Calculations with PET-MAD-S 1.6 in UPET 0.3.1 determine the biaxial strain in the (001) plane at which the mean nearest-neighbour distance of Cs2LiAsI6 (P4/mmm) comes to 3.1348 Å, within 0.0020 Å. The available settings are limited to 0, +1, +2 and +3 %.

The search starts at 0 %, which gives 3.0981 Å. So far the value was too low. The next setting, +2 %, lies on the side indicated by the fact that stretching a crystal usually moves its atoms apart. Its result was 3.1220 Å.

By a straight line through the two latest values, the target lies at about +3.1 %. At +3 %, the nearest setting, the result is 3.1335 Å. This is within the tolerance. The search ends after three runs.